**Selection of a crystal with a target mean nearest-neighbour distance from crystals with the wurtzite structure**

Calculations with PET-OMat-S+D3(BJ) in UPET are used to identify which of 14 crystals with the wurtzite structure has a mean nearest-neighbour distance of 1.97 Å, within 0.03 Å. The candidates are treated one at a time.

The table below lists the candidates together with their mean atomic masses, which are already known.

| candidate | mean atomic mass (u) |
|---|---|
| GaN | 42 |
| MgSe | 52 |
| MgO | 20 |
| ZnTe | 96 |
| BSb | 66 |
| GaAs | 72 |
| GaSb | 96 |
| AlSb | 74 |
| InSb | 118 |
| InP | 73 |
| GaP | 50 |
| ZnSe | 72 |
| BeO | 13 |
| MgTe | 76 |

For crystals with the wurtzite structure, earlier results indicate that the mean nearest-neighbour distance is mostly larger where the mean atomic mass is higher. The choice of the next candidate follows this. Starting with ZnSe, the calculation gives a mean nearest-neighbour distance of 2.45 Å. As the value exceeds the target, the next candidate is chosen with a lower mean atomic mass. This is GaN (42 u), which yields 1.95 Å. The search is complete, since this crystal meets the target, 1.97 Å.